# A search among crystals that contain selenium for a chosen effective hole mass

In this section I look among 11 crystals that contain selenium for one whose effective hole mass is 0.59 mₑ, to within 0.03 mₑ. Each candidate was calculated in turn with LDA, using SIESTA. The geometries come from an earlier relaxation with PBE+D3(BJ). Earlier calculations provide the minimum direct gap of every candidate, and I collect them here.

| candidate | minimum direct gap (eV) |
|---|---|
| Sn3Se5S (P3m1) | 0.663 |
| Ga3Te2Se (Cm) | 0.688 |
| Sn3Se2S4 (P3m1) | 1.051 |
| GaInSeS (R3m) | 0.567 |
| Mo3TeSe4S (Cm) | 1.177 |
| Ga2In2Se3S (P3m1) | 0.420 |
| MoTeSe (R3m) | 1.387 |
| Sb2Se3 (Pnma) | 0.808 |
| Ga2In2Se3S (Cm) | 0.417 |
| Mo2SeS3 (P3m1) | 1.391 |
| W2SeS3 (Pmn2_1) | 1.326 |

In earlier results for crystals that contain selenium, the minimum direct gap and the effective hole mass have mostly risen together, a larger minimum direct gap going with a larger effective hole mass. I follow this trend in picking the next candidate.

For W2SeS3, the first candidate, I obtain 0.67 mₑ.

Too high. The next choice is therefore Mo3TeSe4S, with a smaller minimum direct gap of 1.177 eV. Its result is 0.92 mₑ.

Against the tendency I had assumed, Mo3TeSe4S moves the value away from the target. This shows that the minimum direct gap does not determine everything. The search continues. Since the value exceeds the target, the next candidate should have a smaller minimum direct gap. I chose Sb2Se3 (0.808 eV) and obtained 0.41 mₑ.

From the last two results, a linear estimate gives a minimum direct gap of about 0.938 eV for the target. The candidate left with the closest minimum direct gap is Sn3Se2S4 (1.051 eV), and it gives 0.60 mₑ.

This is the crystal I was looking for, so the search ends here, after four runs.